Goal: find the share of Ta replaced by Nb at which the lattice parameter c of Ta3Al2W3 (R32) reaches 8.7181 Å, within 0.0006 Å. Calculations with PBEsol in VASP 6.6.1 answer this. The settings open to us are limited to 0, 33.3, 66.7 and 100 %.

A first calculation at 100 % yields 8.7105 Å. Since the first run was at the end of the range and already came out too low, the search can move in one direction only. 33.3 % gives 8.7184 Å.

This is within the tolerance, so the search ends. Exactly 8.7181 Å would need about 35.8 %, interpolated between the runs.